Which biaxial strain in the (001) plane gives LiAlO2 (P4_12_12) a volume per atom of 10.613 Å³, to within 0.010 Å³? Runs with PET-OMAD-S in UPET settle the question. Only the settings -0.5, 0, +0.5 and +1 % are available for runs.

You start at +0.5 % and obtain 10.542 Å³.

The current value is too low. From physics we know that stretching a crystal usually gives it more volume, so +1 % is the sensible next choice. It yields 10.607 Å³. This lies within the tolerance, so the search stops.